### Finding the biaxial strain in the (010) plane that gives CaCl2 (Pnnm) the density we want

The question here is simple: which biaxial strain in the (010) plane gives CaCl2 (Pnnm) a density of 2.279 g/cm³, to within 0.004 g/cm³? We answer it step by step with PET-OMAD-S calculations in UPET. You cannot pick any setting you like, though. A run can be carried out at -2.4, -1.2, 0, +1.2 and +2.4 % only.

At 0 %, the first run comes out at 2.221 g/cm³.

With the value currently too low, we can use the fact that stretching a crystal usually lowers its density. This points us to -2.4 %, which gives 2.279 g/cm³.

The result is close enough to the target value of 2.279 g/cm³, so no further runs are needed.